Matching a target mean nearest-neighbour distance in Si4SnC5 (I-4m2) by varying the shear strain between [100] and [001]

For Si4SnC5 (I-4m2), the aim is a mean nearest-neighbour distance of 1.9163 Å within 0.0009 Å. The shear strain between [100] and [001] is varied, and each setting is calculated with MACE-MPA-0 in MACE 0.3.16. We were able to run the calculations at 0, +1.8, +3.6 and +5.4 %, and at no other settings.

We begin at 0 %, which yields 1.9335 Å. Since the value from the first run is too high and that run already used the end of the range, every remaining candidate lies on one side. The next candidate, +3.6 %, gives 1.9221 Å.

From a straight line through the latest two values, the target falls at roughly +5.4 %. Running the nearest setting, +5.4 %, gives 1.9159 Å. The search ends here, since 1.9159 Å at +5.4 % lies within the tolerance.

The complete set of runs, in order of execution, is given in the table that follows.

| strain (%) | mean nearest-neighbour distance (Å) |
|---|---|
| 0 | 1.9335 |
| 3.6 | 1.9221 |
| 5.4 | 1.9159 |